Dependence of the lattice parameter b of CdP2 (Pna2_1) on the pressure

This section determines the pressure that brings the lattice parameter b of CdP2 (Pna2_1) to 5.3778 Å, to within 0.0060 Å, using MACE-MPA-0 as implemented in MACE. Calculations are available only at the settings 0, 1, 2, 3 and 4 GPa.

The search begins at 0 GPa, where the result is 5.5095 Å. It is established that pressure usually shortens the lattice parameters. Since the value so far is too high, the search moved to 2 GPa, where the calculation gave 5.4304 Å.

A linear estimate from the last two results places the target near 3.3 GPa. The closest setting that can be used is 3 GPa, and it yields 5.3960 Å. The last run came closer but fell short, so the setting is moved further, to 4 GPa. This gives 5.3673 Å. The search ends without a suitable setting. The target of 5.3778 Å falls between the results for the neighbouring settings 3 GPa and 4 GPa, yet both lie outside the tolerance. The nearest result is that of 4 GPa, at 5.3673 Å, and linear interpolation places the target at about 3.6 GPa.

The complete sequence of runs is shown in the table that follows, from first to last.

```
pressure (GPa)   b (Å)
0               5.5095
2               5.4304
3               5.3960
4               5.3673
```